Control of the mean nearest-neighbour distance of SrGaGeH (P3m1) by way of the share of Ge replaced by Si

At which share of Ge replaced by Si does the mean nearest-neighbour distance of SrGaGeH (P3m1) reach 2.0812 Å, within 0.0005 Å? Calculations with LDA in Quantum ESPRESSO are used to find out. No setting other than 0, 33.3, 66.7 and 100 % is available for a run.

At 0 %, the starting point, the result is 2.0885 Å. A value too high at the extreme setting leaves settings on one side only. Of these, 66.7 % comes next. Its result is 2.0814 Å. With the target at 2.0812 Å, the result falls within the tolerance. The search therefore stops.